This entry records a search among 11 crystals of three elements for one with an elastic constant C11 of 80 GPa, to within 20 GPa. Candidates are calculated one after another using PET-OMat-S in UPET.

The volume per atom of each candidate is known from earlier calculations and is listed below.

```
candidate                  volume per atom (Å³)
YMn2Al3 (P6/mmm)                          17.31
Ni2PdSn (Heusler)                         14.14
In5As3P2 (R3m)                            28.35
FeCo2Si6 (P-3m1)                          12.93
AgRhIr2 (P3m1)                            15.11
HfCrN2 (P4/mmm)                           10.59
NbV4C5 (I4/mmm)                            9.59
VNiSi4 (R-3m)                             14.15
Ta4MoC5 (R-3m)                            11.07
CoPd2Si6 (P-3m1)                          15.02
CsMnF3 (cubic perovskite)                 17.00
```

Among crystals of three elements, a larger volume per atom has in earlier results mostly gone with a lower elastic constant C11, and the selection is made accordingly. The first calculation, for AgRhIr2, yielded 399 GPa. Too high. Following the rule of thumb, YMn2Al3 was chosen next for its larger volume per atom of 17.31 Å³, and it gave 162 GPa. The result exceeds the target. The next candidate is therefore In5As3P2, whose volume per atom is larger at 28.35 Å³. Its result was 94 GPa. This identifies the crystal in question, and no further candidates were examined.